### Crystals of space group P4/mmm with a prescribed longitudinal speed of sound

Calculations with MACE-MPA-0 in MACE, one candidate at a time, are to find which of 9 crystals of space group P4/mmm has a longitudinal speed of sound of 5.26 km/s within 0.10 km/s. The mean atomic mass of each candidate is already known and is listed below.

\begin{tabular}{lr}
\hline
candidate & mean atomic mass (u) \\
\hline
Sr3Zr2RuO9 & 46.02 \\
TiAl2Ag & 52.43 \\
YMgNO & 35.80 \\
WMoTe2O12 & 45.44 \\
Cs2SnPbCl6 & 80.44 \\
KCuO & 39.55 \\
InFeCo2 & 72.13 \\
Sr2ScTaO6 & 49.71 \\
NbCo6Mo & 67.81 \\
\hline
\end{tabular}

Among crystals of space group P4/mmm, a higher mean atomic mass has mostly come with a lower longitudinal speed of sound in earlier results, which guides the selection. The first candidate is WMoTe2O12, with a longitudinal speed of sound of 7.73 km/s. Too high. Moving to a higher mean atomic mass, the next candidate is NbCo6Mo (67.81 u), which gives 6.03 km/s. Drawn through the last two results, a straight line meets the target at a mean atomic mass of about 77.94 u. Nearest among those left is Cs2SnPbCl6, at 80.44 u. It yields 3.18 km/s. A straight line through the last two results puts the target at a mean atomic mass of about 71.22 u. Of the crystals left, InFeCo2 comes nearest, at 72.13 u, and gives 5.24 km/s. The result meets the target of 5.26 km/s within the tolerance, so this is the crystal sought.